At which biaxial strain in the (0001) plane does GaCu6Bi (P-6m2) have a strain normal to the plane of -1.05 %? Tolerance 0.10 %. Runs use PBE in VASP. We can compute at -1, -0.5, +0.5 and +1 % and at no other settings.

Started at -0.5 %. Result: 0.60 %. The result is too high. From physics, a crystal that is stretched in a plane usually gets thinner across it. So the search goes to +0.5 %. It gives -0.54 %.

By a straight line through the last two points, the target lies at about +0.95 %. The run at +1 %, the closest setting available, gives -1.04 %. Close enough to -1.05 %. Search done after three runs.